**Locating the strain along [11-20] under uniaxial stress at which Cd2TeS (P3m1) reaches the wanted transverse strain**

This search fixes the strain along [11-20] under uniaxial stress for which Cd2TeS (P3m1) reaches a transverse strain of 0.20 %, give or take 0.04 %. Calculations: PET-OMAD-S+D3(BJ), UPET. The setup allows runs at -1, -0.5, +0.5 and +1 % and at no other settings.

The run at +1 % gives -0.37 %. So far the value is too low, and a crystal that is stretched in one direction usually shrinks across it. This points to +0.5 % as the next setting. It gives -0.19 %. Drawing a straight line through the last two points puts the target near -0.58 %. At -0.5 %, the nearest option, we obtain 0.18 %. This is within the tolerance, so the search stops here.